# Selecting a crystal from crystals of space group Cm by its maximum zone-centre phonon frequency without LO shift

A maximum zone-centre phonon frequency without LO shift of 353.0 cm⁻¹, within 20.0 cm⁻¹, is the target. The 9 candidates are crystals of space group Cm, and each is calculated individually with PET-OMat-S in UPET 0.3.1.

The table below lists the bulk modulus for each candidate. The values come from earlier calculations.

| candidate | bulk modulus (GPa) |
|---|---|
| Al2Sb6PN7 | 64.65 |
| Ga3In4AsP6 | 62.52 |
| Al3Cu3Ru4 | 173.18 |
| Ga4SbAs2P | 57.25 |
| In4SbAs2P | 46.07 |
| AlB4P5 | 126.70 |
| YInB2N4 | 112.21 |
| Nb3W3C5 | 211.01 |
| AlB3Bi2As2 | 76.46 |

The choice of candidates rests on earlier results for crystals of space group Cm. In these, the maximum zone-centre phonon frequency without LO shift is mostly higher where the bulk modulus is higher. The first calculation is for Al2Sb6PN7. It yields a maximum zone-centre phonon frequency without LO shift of 699.5 cm⁻¹. Since the result is too high, In4SbAs2P is chosen next for its lower bulk modulus of 46.07 GPa. It yields 283.4 cm⁻¹. A straight line through the last two results puts the target at a bulk modulus of about 49.18 GPa. Of the crystals left, Ga4SbAs2P comes nearest (57.25 GPa) and gives 329.8 cm⁻¹. Line through the last two results: bulk modulus ≈ 62.84 GPa. Nearest candidate left is Ga3In4AsP6 at 62.52 GPa. It gives 342.8 cm⁻¹. With 342.8 cm⁻¹, Ga3In4AsP6 lies within the tolerance. This took four runs.